I wanted to find the biaxial strain in the (110) plane at which MnNi (CsCl type) has a density of 7.990 g/cm³, give or take 0.010 g/cm³, and used MEAM in LAMMPS to get there. The only settings I can do runs at are -1.2, 0, +1.2 and +2.4 %.

My first run was at 0 %, which gives 8.078 g/cm³. At this point the value is too high. Since stretching a crystal usually lowers its density, I moved to +2.4 %, which gave 7.897 g/cm³. Fitting a straight line to the last two points puts the target near +1.2 %, so I ran the closest available setting, +1.2 %, and got 7.983 g/cm³. That meets the target within the tolerance, after three runs.